To find the biaxial strain in the (001) plane at which GeSn (Cm) attains an in-plane stress of −1.091 GPa, within 0.100 GPa, we performed a series of PBE calculations with VASP. Since runs are possible only at -1, -0.5, +0.5 and +1 %, the answer is restricted to these values.

At −0.5 %, the initial run gives −0.520 GPa. It is known that more stretching needs more tensile stress. As the current result was too high, this pointed to −1 % as the next setting, and the run there gave −1.044 GPa. This is close enough to the target of −1.091 GPa to fall within the tolerance, which ended the search.